# Looking through crystals that contain lithium for a given minimum direct gap

The task here is to find, among 11 crystals that contain lithium, a crystal whose minimum direct gap is 7.19 eV within 0.20 eV. Each candidate is calculated in turn with HSE06@PBE in GPAW 26.7.0. Before these calculations, the structures were relaxed with a different method, PBEsol.

The mean atomic mass of each candidate is already known and is listed in the table below.

| candidate | mean atomic mass (u) |
|---|---|
| CaLi2Ta2O7 (I4/mmm) | 43.99 |
| LiH2ClO (Cmcm) | 12.08 |
| LiCdP (half-Heusler) | 50.11 |
| LiSiBO4 (I-4) | 15.69 |
| LiAuRe2O8 (I-4) | 58.69 |
| LiNbO3 (P4/mbm) | 29.57 |
| LiZr2SbO6 (C2/m) | 40.71 |
| LiAgSb2F12 (R-3m) | 36.64 |
| LiInTl2Cl6 (P4/mmm) | 74.32 |
| Li3Al2GaO6 (C2/m) | 20.04 |
| NaLiICl (P4/mmm) | 48.07 |

For crystals that contain lithium, earlier results indicate that the minimum direct gap is mostly smaller where the mean atomic mass is higher. The choice of candidates follows this trend.

1. The search opens with LiAuRe2O8, which gives 2.46 eV.
2. The result lies below the target, and we therefore turn to a crystal with a lower mean atomic mass: Li3Al2GaO6, whose mean atomic mass is 20.04 u. It gives 7.25 eV.

This crystal therefore meets the target of 7.19 eV within the tolerance, and the search ends after two runs.